**Searching crystals that contain sulfur for a target mean nearest-neighbour distance**

One at a time, 11 crystals that contain sulfur are calculated with SevenNet-0 in SevenNet until one shows a mean nearest-neighbour distance of 2.46 Å, within 0.04 Å.

The table below lists the mean atomic mass, already known, for each candidate.

```
candidate	structure	mean atomic mass (u)
TlBiS2	R-3m	119.37
CuGeSN	P6_3mc	45.56
CaSO4	Pmn2_1	22.69
Cd2SeSO8	Amm2	38.65
La2TiCuS6	Fm-3m	58.16
Sc2MnS4	spinel	39.01
AlCdAsS	R3m	61.59
TaSO	Cmmm	76.34
Ag2S	Cmcm	82.60
Cd3HgSe2S2	P3m1	94.99
TaCu3S4	P-43m	62.48
```

The choice is guided by earlier results for crystals that contain sulfur: in these, a higher mean atomic mass mostly comes with a larger mean nearest-neighbour distance.

Calculated first, CuGeSN gives 1.85 Å. That is too low, so a crystal with a higher mean atomic mass comes next: Ag2S, whose mean atomic mass is 82.60 u. It gives 2.45 Å. Since this is within the tolerance of the target value, this crystal is the one that was looked for, found after two runs.